Which of the crystals of space group P1 has the wanted band gap: work so far

Using mBJ in VASP, we calculate the band gap of 11 crystals of space group P1 one at a time until we find one at 2.34 eV, within 0.20 eV. Before these calculations, the structures had already been relaxed with PBEsol. To guide the choice, the table gives the mean atomic mass of every candidate, which we already have.

| candidate | mean atomic mass (u) |
|---|---|
| Te4Se5 | 100.6 |
| Si3GeSeN4O | 30.8 |
| Y2TaNbO8 | 48.3 |
| ZnBe2Cd3Se6 | 74.5 |
| ScAl4GaIn2O12 | 32.2 |
| ZnBe2Cd3S6 | 51.1 |
| ZnHg4Te5 | 150.6 |
| ZnBe2Cd3O6 | 43.1 |
| ZnBe2Cd3Te6 | 98.9 |
| ZnCdHgTe3 | 126.9 |
| SiGe2PbN4O2 | 46.9 |

Within crystals of space group P1, earlier results link a higher mean atomic mass to a smaller band gap in most cases. This relation shapes the choice of candidates. A first run for Te4Se5 yields 0.26 eV. This falls short of the target. A candidate with a lower mean atomic mass is needed, and SiGe2PbN4O2, with a mean atomic mass of 46.9 u, gives 2.75 eV. A straight line through the last two results puts the target at a mean atomic mass of about 55.7 u. Of the remaining candidates, ZnBe2Cd3S6 (51.1 u) comes nearest, and it gives 3.36 eV. This is a step away from the target. ZnBe2Cd3S6 does not follow the rule of thumb, so the mean atomic mass cannot be the whole story. Since the value is too high, we picked ZnBe2Cd3Se6, which has a higher mean atomic mass of 74.5 u. The result is 2.58 eV. Too high. We therefore moved to a higher mean atomic mass and took ZnBe2Cd3Te6, with 98.9 u. It yields 2.39 eV. With this value inside the tolerance, the search is complete and this crystal is the answer.